### Worked example: the pressure at which LiBr (wurtzite) reaches a given effective hole mass

Worked exercise: using PBEsol in Quantum ESPRESSO 7.5, determine the pressure for which the effective hole mass of LiBr (wurtzite) equals 0.860 mₑ to within 0.009 mₑ. It should be borne in mind that the computations are limited to 0, 1.5, 3 and 4.5 GPa.

A first calculation at 0 GPa yields 1.050 mₑ. The opening run, at an extreme setting, gave too high a value. That leaves settings on a single side. Next is 3 GPa, with a result of 0.914 mₑ. From a linear estimate, about 4.2 GPa should hit the target. The closest available setting is 4.5 GPa, and its result is 0.865 mₑ. We are within the tolerance, so the search is complete.